## Matching a wanted density in Cu2O (Pn-3m) by changing the share of Cu replaced by Ag

You want to know what share of Cu replaced by Ag brings the density of Cu2O (Pn-3m) to 6.3 g/cm³, give or take 0.1 g/cm³. I find out with PBEsol in VASP. Keep in mind that the setup allows 0, 25, 50, 75 and 100 % and nothing else.

At 75 %, the first run comes out at 7.2 g/cm³. The value lies above the target. To find the direction, I add a run at 25 %, which gives 6.6 g/cm³. A straight line through the last two runs reaches the target at about 0 %. The nearest setting available is 0 %, and it gives 6.3 g/cm³. With 6.3 g/cm³ at 0 %, the target is met after three runs.